Target minimum direct gap among crystals of space group R-3

PBEsol calculations in Quantum ESPRESSO, one candidate at a time, seek a minimum direct gap of 0.72 eV (within 0.10 eV) among 12 crystals of space group R-3. The crystal structures were relaxed beforehand with PBE.

The mean atomic mass of each candidate is already known:

```
candidate   mean atomic mass (u)
SrSnB2O6                    32.4
Al2O3                       20.4
LiTaO3                      47.2
MgSnB2O6                    26.1
Li2TaNbO6                   38.4
LiNbO3                      29.6
CaSnB2O6                    27.6
Ba2TaSbS6                   77.0
HfSn3O8                     55.2
SiSn3O8                     42.7
Na2MgC2O6                   17.3
Ba2CdB6O12                  30.7
```

Earlier results for crystals of space group R-3 show that a higher mean atomic mass mostly goes with a smaller minimum direct gap. This guides the choice among the candidates. For Na2MgC2O6, the first candidate, the minimum direct gap is 4.49 eV. Since the value is too high, the search moves to a higher mean atomic mass: HfSn3O8 (55.2 u), giving 1.72 eV. This is too high, so a crystal with a higher mean atomic mass comes next: Ba2TaSbS6, with 77.0 u. It gives 0.68 eV. With the result inside the tolerance of the target, this crystal is the one sought. The search took three runs.